Finding the right surface energy among films that contain indium

To find which of 13 films that contain indium reached a surface energy of 0.47 J/m², within 0.03 J/m², candidates were calculated singly with PBEsol in Quantum ESPRESSO.

The table below shows the mean nearest-neighbour distance for every candidate, taken from earlier calculations.

| candidate | crystal structure | film | mean nearest-neighbour distance (Å) |
|---|---|---|---|
| YScInN3(100) | C2/m | 4.9 Å | 2.248 |
| InCuO2(10-10) | R-3m | 5.7 Å | 1.858 |
| Al2InSbAs2(100) | Imm2 | 6.3 Å | 2.515 |
| CaAlInO4(11-20) | R3m | 6.8 Å | 1.962 |
| AlInAs2(100) | Pmn2_1 | 4.2 Å | 2.457 |
| Al3In2As4P(010) | Imm2 | 6.2 Å | 2.479 |
| In2Hg(100) | I4/mmm | 8.6 Å | 3.136 |
| GaInCu2O4(10-10) | P-3m1 | 5.4 Å | 1.876 |
| AlInCu2O4(11-20) | P-3m1 | 7.7 Å | 1.871 |
| Sc3AlInN5(010) | Imm2 | 6.7 Å | 2.155 |
| YAl2InN4(11-20) | R3m | 4.7 Å | 1.926 |
| Al3In2As3P2(11-20) | R3m | 8.1 Å | 2.418 |
| YIn2Cu3O6(010) | C2/m | 5.1 Å | 1.878 |

For films that contain indium, earlier results suggested that a larger mean nearest-neighbour distance usually meant a lower surface energy, so the search followed that lead.

The calculation for AlInAs2(100), the first candidate, gave 0.55 J/m². Since the value was above the target, Al2InSbAs2(100) was tried next, with a larger mean nearest-neighbour distance of 2.515 Å. The result was 0.66 J/m². The value for Al2InSbAs2(100) ended up further from the target, so the mean nearest-neighbour distance evidently did not settle everything. The search proceeded. With the result too high, the next pick was In2Hg(100), whose mean nearest-neighbour distance was larger at 3.136 Å. It gave 0.48 J/m². With that result, the search had found its crystal after three runs.